Search among crystals that contain gallium for a specified band gap

Which of 12 crystals that contain gallium has a band gap of 0.736 eV, to within 0.100 eV? Candidates are calculated one after another with PW91 in GPAW 26.7.0. The crystal structures had been relaxed with PBEsol before these calculations were performed. The mean atomic mass of each candidate is already known and is listed below.

```
candidate            mean atomic mass (u)
Zn3Al2GaIn3O12 (Cm)                  40.8
AlGa2SbAs2 (P3m1)                    73.0
GaInSbP (Pm)                         84.3
CaGaTlN2 (Cm)                        68.4
Al6Ga4InBSb12 (Cm)                   84.5
Ga2Ag2Te3Se (Fmm2)                  102.1
AlGaSbP (Pmm2)                       62.4
TaGaO4 (I4_1/amd)                    52.4
Ga2InP3 (P3m1)                       57.9
Al2GaInO6 (Cm)                       33.5
GaCuSe2 (I-42d)                      72.8
GaAlN2 (Pmn2_1)                      31.2
```

Previous results for crystals that contain gallium suggest that the band gap is mostly smaller when the mean atomic mass is higher, and the candidates are chosen accordingly.

Calculated first, CaGaTlN2 gives a band gap of 0.617 eV.

This lies below the target. With its lower mean atomic mass of 62.4 u, AlGaSbP is calculated next and gives 0.310 eV.

For AlGaSbP the value moved in the wrong direction. This indicates that the mean atomic mass does not fully determine the result, and the search goes on. With the value too low, Ga2InP3 is chosen next for its lower mean atomic mass of 57.9 u. The calculation returns 0.799 eV.

The deviation from the target is within the tolerance, which identifies this crystal as the one sought.